## Which pressure gives InGaZnO4 (R3m) the wanted band gap

Target: a band gap of 1.87 eV, within 0.01 eV, for InGaZnO4 (R3m). Setting varied: pressure. Method: r2SCAN in the unnamed plane-wave code. Calculations are available only at 0, 2.5, 5 and 10 GPa.

The search starts at 0 GPa, which gives 1.77 eV. The opening run, at an extreme setting, gave too low a value. That leaves settings on a single side. Next is 5 GPa, with a result of 1.87 eV. That result meets the target of 1.87 eV within the tolerance. The search stops after two runs.